This section describes a search for the shear strain between [110] and [001] at which the calculated mean nearest-neighbour distance of PtBi4 (P4/nbm) equals 2.963 Å within 0.001 Å. All runs used PBE as implemented in CP2K 2026.2. Runs are available at 0, +1.8, +3.6 and +5.4 % and at no other settings.

We began at +1.8 %, which yields 2.967 Å.

Since the first value is above the target and its dependence on the setting is not yet known, a second run at 0 % was made. The result is 2.970 Å.

The last two values, joined by a straight line, point to about +4.2 %. Since +3.6 % is the closest available setting, it was used next and gives 2.964 Å.

This lies within the tolerance, and the search ends here.